### Screening crystals of three elements for a specified mean nearest-neighbour distance

The task is to find, among 10 crystals of three elements, a crystal with a mean nearest-neighbour distance of 2.048 Å within 0.030 Å. We use PBEsol in the unnamed plane-wave code and treat the candidates one by one.

Before any calculation, we have the mean atomic mass of every candidate, as follows.

```
candidate         mean atomic mass (u)
CrMoSi4 (C2/m)                    43.4
ZrTiGe (R3m)                      70.6
AlSb2As3 (P3m1)                   82.5
HgSn5Se6 (C2/m)                  105.7
TiSn3O8 (Immm)                    44.3
VNiPt (Pmmm)                     101.6
SrHfP2 (R-3m)                     82.0
InAu4Pd7 (P-43m)                 137.3
Al2Cu3Ag3 (R-3m)                  71.0
Zn2HgO3 (R-3m)                    63.2
```

Earlier calculations on crystals of three elements reveal a trend: the crystals with a higher mean atomic mass mostly show a larger mean nearest-neighbour distance as well. The search follows this trend.

A first calculation, for TiSn3O8, returns 2.002 Å.

The value lies below the target. We therefore choose Zn2HgO3, with a higher mean atomic mass of 63.2 u, and obtain 2.050 Å.

Here the result agrees with the target of 2.048 Å, which identifies this crystal as the one sought.